The aim is to determine the biaxial strain in the (111) plane for which MgO (rock salt) attains a maximum zone-centre phonon frequency without LO shift of 398.6 cm⁻¹, within a tolerance of 3.0 cm⁻¹. The calculations are carried out in VASP 6.6.1 with PBE. Calculations are available only at the following settings: -1.6, -0.8, 0, +0.8 and +1.6 %.

Starting at 0 %, the value obtained is 372.8 cm⁻¹. The result lies below the target. To establish the direction of the trend, a second run is performed at -0.8 %, with the result 385.6 cm⁻¹. A linear estimate based on the last two results places the target near -1.61 %. The closest setting that can be used is -1.6 %, and it yields 398.8 cm⁻¹. This lies within the tolerance around the target of 398.6 cm⁻¹, and the search ends after three runs.

The runs described above are listed below in the order in which they were carried out.

| strain (%) | max. phonon at Γ, no LO shift (cm⁻¹) |
|---|---|
| 0 | 372.8 |
| -0.8 | 385.6 |
| -1.6 | 398.8 |